The question is which of 11 crystals of space group P1 reaches a band gap of 4.3 eV to within 0.1 eV. Candidates are calculated one after another with LDA in SIESTA 5.4.2. No relaxation was performed at this stage. The structures had already been relaxed with PBEsol. The candidates with their known mean atomic mass are as follows.

| candidate | mean atomic mass (u) |
|---|---|
| Si3GeN4O2 | 24 |
| TiSi2GeN4O2 | 26 |
| SiGe3N4O2 | 33 |
| ScAl4GaIn2O12 | 32 |
| ZrHfV2S8 | 52 |
| Mg4Si2GeSnO12 | 27 |
| Pd4TeSe3S4 | 77 |
| AlBSbAs | 59 |
| Ge2BiSbTe5 | 124 |
| Pd4Te3SeS4 | 85 |
| Y2TaNbO8 | 48 |

Within crystals of space group P1, the mean atomic mass and the band gap have so far tended to move in opposite directions, those with a higher mean atomic mass mostly having a smaller band gap. This informs the selection. The calculation of Mg4Si2GeSnO12, as first candidate, yields 2.8 eV. Below target. Next: Si3GeN4O2, lower mean atomic mass (24 u). Result: 4.3 eV. That identifies the crystal in question, and the search stops here.